### Finding the pressure at which ZrHfO4 (Cmmm) reaches a target minimum direct gap

To find the pressure that brings the minimum direct gap of ZrHfO4 (Cmmm) to 3.841 eV (tolerance 0.010 eV), we ran a series of PBE calculations in FLEUR. Structural relaxation had been carried out beforehand with PBEsol. Only the settings 0, 4, 8 and 12 GPa are accessible in the present set of runs.

A first calculation at 12 GPa results in 3.900 eV.

4 GPa was tried next, because the first run, made at the end of the range of settings, gave a value that was too high and left candidates on one side only. It gave 3.774 eV.

A straight line through the last two runs reaches the target at about 8.3 GPa. The nearest available setting, 8 GPa, gives 3.838 eV.

Since this result is within the tolerance, no further runs were needed. In total, the search took three runs.